# Which of the crystals of three elements meets the minimum direct gap target

Goal: find which of 10 crystals of three elements has a minimum direct gap of 3.096 eV, within 0.070 eV. The minimum direct gap is calculated for one candidate at a time with r2SCAN in VASP.

Each candidate and its formation energy, computed earlier:

| candidate | structure | formation energy (eV/atom) |
|---|---|---|
| CdTiO3 | Pnma | -2.551 |
| Sc2TeO2 | I4/mmm | -3.029 |
| Ga6AsP5 | C222 | -0.508 |
| LiBiO3 | R3c | -1.365 |
| HfSi5N8 | R-3m | -1.079 |
| Sr4P2O | I4/mmm | -1.783 |
| ZrSi3C4 | Amm2 | -0.119 |
| Si2N2O | Cmc2_1 | -1.876 |
| NbBiO4 | Cmc2_1 | -2.330 |
| Si2PbC3 | P6_3mc | 0.464 |

Earlier results for crystals of three elements show that those with a higher formation energy mostly have a smaller minimum direct gap. This guides the choice.

1. A first calculation for ZrSi3C4 gives 1.970 eV.
2. Since the value is too low, HfSi5N8 is tried next for its lower formation energy of -1.079 eV/atom. It gives 2.484 eV.
3. A straight line through the last two results puts the target at a formation energy of about -2.222 eV/atom. Of those left, NbBiO4 comes nearest (-2.330 eV/atom) and gives 3.138 eV.

Found after three runs: this crystal is within the tolerance of the target value.